Si2GeC (P-4m2): volume per atom against strain along [110] under uniaxial stress

At which strain along [110] under uniaxial stress does the volume per atom of Si2GeC (P-4m2) reach 15.16 Å³, within 0.01 Å³? Calculations with PBE in the unnamed code answer this. The available settings are -2.4, -1.6, -0.8 and 0 %, and no others.

At 0 %, the first run gives 15.28 Å³. So far the value is too high. Since stretching a crystal usually gives it more volume, we move to -1.6 %. The result is 15.17 Å³. That is close enough. The search took two runs.